To identify which of 9 crystals that contain indium had a band gap of 1.290 eV within 0.040 eV, the candidates were calculated individually with r2SCAN in VASP. Values of the formation energy for each candidate were available from earlier calculations and are listed in the following table.

```
candidate   structure  formation energy (eV/atom)
Ga2In2AsP3         Cm                      -0.413
ZnIn2TeSe3         Cm                      -0.682
AlIn6Sb7          R3m                      -0.236
AlIn6As7           Cm                      -0.420
ScGaIn4N6          P3                      -0.494
Al3InP3N         Pmm2                      -0.638
In3AsP2          P3m1                      -0.372
In2Se2S            Cm                      -0.688
In4NiPd        P4/mmm                      -0.334
```

Earlier work on crystals that contain indium had shown a general tendency for a higher formation energy to accompany a smaller band gap, and the search followed this tendency. The first calculation, for AlIn6Sb7, yielded 0.221 eV. The value lay below the target, so the search moved to a lower formation energy. For Al3InP3N, with -0.638 eV/atom, the calculation gave 1.299 eV. This crystal matched the target of 1.290 eV, and the search ended after two runs.